The goal is a minimum direct gap of 0.627 eV, within 0.100 eV, found among 14 crystals that contain antimony. The minimum direct gap of each candidate is calculated in turn with rSCAN in VASP. The geometries used here had been relaxed with PBEsol first.

The mean atomic mass of every candidate is already known and listed below.

| candidate | structure | mean atomic mass (u) |
|---|---|---|
| Ba2ZnSb2 | Ibam | 116.71 |
| AlGaSbP | R3m | 62.36 |
| AlGa2Sb3 | P3m1 | 88.62 |
| AlSb | zinc blende | 74.37 |
| AgSb2 | P2_1/c | 117.13 |
| SrSbBr | Fdd2 | 96.43 |
| CaPbSb4O12 | P-31m | 51.46 |
| Al2Ga3Sb5 | Imm2 | 87.19 |
| In3SbO6 | R3 | 56.22 |
| Sr2GaSbO6 | Fm-3m | 46.27 |
| ZnPbSb4O12 | P-31m | 52.87 |
| AlIn5Sb6 | Cm | 110.97 |
| Ga5InSb6 | Cm | 99.50 |
| Al2In2Sb3P | Pmm2 | 84.98 |

The choice is guided by earlier results for crystals that contain antimony. There, crystals with a higher mean atomic mass mostly had a smaller minimum direct gap.

The search opens with Ga5InSb6, whose minimum direct gap is 0.150 eV.

The result is too low. We move to Al2Ga3Sb5, whose mean atomic mass is lower at 87.19 u, and get 0.938 eV.

Drawing a straight line through the last two results, the target should lie near a mean atomic mass of 92.05 u. The closest remaining candidate is AlGa2Sb3 (88.62 u), which gave 0.644 eV.

That matches 0.627 eV within the tolerance, so this is our crystal.